Biaxial strain in the (001) plane as a means to set the band gap of Ga2CdSe4 (I-4)

This search seeks the biaxial strain in the (001) plane at which the band gap of Ga2CdSe4 (I-4) equals 2.417 eV within 0.010 eV, computed with HSE06 in VASP 6.6.1. The underlying crystal structures were obtained by relaxation with r2SCAN. Calculations are available only at 0, +1.5, +3 and +4.5 %.

The first run, at +4.5 %, gives 2.159 eV. The first run, at an extreme setting, gave a value too low, so only settings on one side remain. +1.5 % is next and gives 2.392 eV. The direction is right, the step too small. At 0 %, further on, the result is 2.416 eV. This satisfies the tolerance, and the search is complete after three runs.